The aim was a volume per atom of 16.718 Å³ for MnAu2 (I4/mmm), to within 0.020 Å³, by adjusting the biaxial strain in the (001) plane. The calculations used optB86b-vdW in VASP. Runs are possible at 0, +0.8, +1.6 and +2.4 % and at no other settings.

At +1.6 %, the calculation gives 16.600 Å³. Because stretching a crystal usually gives it more volume, and the current value is too low, the appropriate next step is +2.4 %. The run there gives 16.731 Å³.

This agrees with 16.718 Å³ within the tolerance, so no further runs are needed. Exactly 16.718 Å³ would be expected at about +2.321 %, by interpolation between the runs.